Searching crystals that contain oxygen for a chosen electronic permittivity

Among 13 crystals that contain oxygen, one was sought with an electronic permittivity of 4.255, within 0.100. The PBEsol calculations, run in the unnamed code, took one candidate at a time.

Earlier calculations had already given the minimum direct gap of each candidate, as listed below.

```
candidate      structure  minimum direct gap (eV)
TiO2                Pbcn                      2.7
KLaSn2O6          P4/mmm                      2.0
GeO2                Pbcn                      1.9
SrO            rock salt                      3.3
ZrSn2Pb3O9          Pmm2                      2.1
SiO2              P6_222                      5.7
Li2O        antifluorite                      5.3
Cd2SiGeO6             R3                      2.2
Li6BrClO2         P4/mmm                      4.5
PbSb2O6            P-31m                      2.4
Zn2AlInO5       P6_3/mmc                      1.6
YNbO4               C2/m                      3.9
LaGaO3              R-3c                      3.8
```

This rule held for crystals that contain oxygen in earlier results: those with a larger minimum direct gap mostly had a lower electronic permittivity. It shaped the order of the search.

The search began with LaGaO3, which gave 5.103.

The value was too high, pointing to a larger minimum direct gap. The next candidate, Li6BrClO2 with 4.5 eV, gave 3.464.

Fitting a straight line to the two latest results gave a minimum direct gap of about 4.2 eV. The nearest remaining candidate, YNbO4 with 3.9 eV, yielded 4.314.

This crystal met the target, and the search ended there.